### A search of crystals that contain palladium for a given elastic constant C11

Which of 10 crystals that contain palladium has an elastic constant C11 of 153.76 GPa, within 8.00 GPa? To find out, the elastic constant C11 was calculated for one candidate after another with PET-OMat-S in UPET 0.3.1.

The following table shows the volume per atom of each candidate, which was obtained in earlier calculations.

| candidate | volume per atom (Å³) |
|---|---|
| CoNi2Pd (F-43m) | 12.203 |
| NiPdSi4 (R-3m) | 14.837 |
| CoNi2Pd (P-6m2) | 12.116 |
| FeCo2Pd (P4/mmm) | 12.339 |
| PdPt (P4/mmm) | 15.386 |
| HfPd (CsCl type) | 18.343 |
| Sc2Pd3Ru3C2 (P-4m2) | 14.054 |
| In3Pd3Sn2 (R3m) | 22.433 |
| InAu3Pd (P3m1) | 20.329 |
| MnFePd6 (Fm-3m) | 14.870 |

Among crystals that contain palladium, previous results show that the elastic constant C11 is mostly lower where the volume per atom is larger, so the choice was guided by the volume per atom.

1. For the first candidate, FeCo2Pd, the elastic constant C11 is 234.12 GPa.
2. As this is too high, a crystal with a larger volume per atom was needed, and PdPt, at 15.386 Å³, gives 294.64 GPa.
3. Contrary to the rule of thumb, PdPt is further from the target, so other factors besides the volume per atom must play a part. The search continues. Since the result is too high, I moved to InAu3Pd, whose volume per atom is larger at 20.329 Å³, and this gives 109.02 GPa.
4. Based on a straight line through the last two results, the volume per atom needed is about 19.138 Å³. The closest remaining candidate is HfPd (18.343 Å³), giving 155.56 GPa.

This is close enough to 153.76 GPa to meet the tolerance, so this crystal is the one that was wanted.